### Searching among crystals that contain selenium for a target minimum direct gap

Among 13 crystals that contain selenium, a crystal is sought with a minimum direct gap of 4.2 eV, within a tolerance of 0.1 eV. The minimum direct gap of each candidate is calculated in turn with LDA, using GPAW. The candidates, together with their volumes per atom from earlier calculations, are listed below.

```
candidate     structure  volume per atom (Å³)
Ga2HgSe4            I-4                24.461
ZnSe        zinc blende                21.493
SiSe2O6          P2_1/c                12.360
MgCdSe2            P3m1                26.140
ZnAl2Se4            I-4                22.748
MgSe          rock salt                19.574
ZnSe           P4_2/mnm                22.621
Zn2Be2SeS3         P3m1                16.866
MgHgTeSe           Pmm2                29.516
Al2SeS             P3m1                22.263
In4SeS3            P3m1                25.574
Mg2SeS             R-3m                18.185
BeSe        zinc blende                16.466
```

Previous results for crystals that contain selenium indicate that the minimum direct gap is mostly smaller where the volume per atom is larger. This relation informs the selection. The first calculation, for Zn2Be2SeS3, gives a minimum direct gap of 2.4 eV. To raise the result, the search moves to a smaller volume per atom, selecting SiSe2O6 (12.360 Å³). The value obtained is 4.2 eV. This crystal is therefore the one sought, and the search ends.